The pressure is to be found at which AlGaInN3 (Cmc2_1) has a mean nearest-neighbour distance of 1.9300 Å, within 0.0020 Å. Calculations are done with MACE-MPA-0 in MACE 0.3.16. The available settings are limited to 0, 2.5, 5 and 10 GPa.

At 0 GPa, the first result is 1.9477 Å. So far the result is too high. It is known that pressure usually brings the atoms closer together. The next setting was therefore 2.5 GPa, which gave 1.9379 Å.

A linear estimate from the last two runs puts the target near 4.5 GPa. The closest setting available is 5 GPa, which gives 1.9288 Å. This is close enough to the target. The search was completed in three runs.